### Finding the share of Ge replaced by Si that gives Ti2WGe6 (C222) a chosen lattice parameter b

Our goal: tune the share of Ge replaced by Si until the lattice parameter b of Ti2WGe6 (C222) comes to 8.401 Å, to within 0.020 Å. Each run is a PET-OMAD-S calculation done in UPET. The list of possible settings is short: 0, 33.3, 50, 83.3 and 100 %. Nothing outside that list can be run.

At 100 %, our first calculation comes out at 8.102 Å. Since the first run sat at one end of the range and its value was already too low, there is only one direction left to go. So we move to 50 %, which gives 8.270 Å. Putting a straight line through the last two results puts the target at roughly 11 %. The closest setting is 0 %, and there we get 8.436 Å. The runs at 0 % and 50 % bracket the target. At 33.3 %, between them, we get 8.343 Å. So the search ends without a setting that works. The results for 0 % and 33.3 % sit on either side of 8.401 Å, and each is outside the tolerance. Of the two, 0 % comes closest, with 8.436 Å. Drawing a straight line between them, we would reach the target at roughly 13 %.